In this example, the question is which of 14 crystals of three elements has an effective hole mass of 0.417 mₑ, within 0.060 mₑ. We calculate the effective hole mass for one candidate at a time, using r2SCAN in VASP.

From earlier calculations we already know the minimum direct gap of each candidate. The table lists them.

| candidate | structure | minimum direct gap (eV) |
|---|---|---|
| GaCuS2 | R-3m | 1.615 |
| Al7As3P4 | R3m | 2.549 |
| Sc3InN4 | Cmmm | 1.169 |
| HfGeO4 | P2_1/c | 3.311 |
| Ge3SnO8 | P2/m | 2.007 |
| Na3NbS4 | I-43m | 2.128 |
| Sn2Sb2O7 | Fd-3m | 2.676 |
| ZnCd3Se4 | Pm | 1.154 |
| TiGeO4 | P-42_1m | 1.966 |
| HfSiS4 | I4_1/amd | 2.252 |
| HfSnS4 | I-4 | 2.072 |
| Ge2PN3 | P2_1 | 1.762 |
| HfSn3O8 | Pmmm | 2.357 |
| Al2GaN3 | C222 | 3.827 |

Since earlier results for crystals of three elements show that a larger minimum direct gap mostly comes with a larger effective hole mass, the minimum direct gap gives us a hint about where to look.

As a first try, GaCuS2 gives 0.634 mₑ. Because the result is too high, we choose Sc3InN4, whose minimum direct gap of 1.169 eV is smaller. Its result is 0.439 mₑ. That value is close enough to the target of 0.417 mₑ, and this crystal is the one the search was after. It took two runs.